The task is to locate the biaxial strain in the (001) plane at which SiS2 (I-42d) reaches a minimum direct gap of 2.67 eV, with a tolerance of 0.01 eV. Calculations were done with LDA in VASP 6.6.1. Runs are available only at -1.5, -0.75, 0, +0.75 and +1.5 %.

The first run, at 0 %, gives 2.71 eV.

Too high. With only one point the direction is unclear, so -0.75 % was tried next, giving 2.67 eV. The result meets the target (2.67 eV) within tolerance. Search complete.